Searching crystals of space group P6_3mc for a given minimum optical phonon frequency

The question is which of 13 crystals of space group P6_3mc has a minimum optical phonon frequency of 44 cm⁻¹, within 3 cm⁻¹. I calculated the minimum optical phonon frequency with PBE in GPAW 26.7.0, one candidate at a time. Here is the mean nearest-neighbour distance for each candidate, taken from earlier calculations:

| candidate | mean nearest-neighbour distance (Å) |
|---|---|
| Zn2SeS | 2.386 |
| TaC | 2.090 |
| Cd3Te2Se | 2.766 |
| NbTlC2 | 2.085 |
| TaGaC2 | 2.035 |
| NbGaC2 | 2.028 |
| ZnHgS2 | 2.416 |
| SiC | 1.898 |
| NbAlC2 | 2.013 |
| LiFeN | 1.946 |
| Hg2SeS | 2.631 |
| Ge3C | 2.146 |
| VGaC2 | 1.925 |

Among crystals of space group P6_3mc, the earlier data show mean nearest-neighbour distance and minimum optical phonon frequency mostly moving in opposite directions: a larger mean nearest-neighbour distance usually means a lower minimum optical phonon frequency. The choice of candidates follows that.

Starting with NbGaC2, the calculated minimum optical phonon frequency is 72 cm⁻¹.

That's too high, so next is a crystal with a larger mean nearest-neighbour distance: Ge3C, at 2.146 Å. It gives 53 cm⁻¹.

Too high. Moving to a larger mean nearest-neighbour distance, the next candidate is Zn2SeS (2.386 Å), which gives 44 cm⁻¹.

This one meets the target of 44 cm⁻¹, so the search ends here after three runs.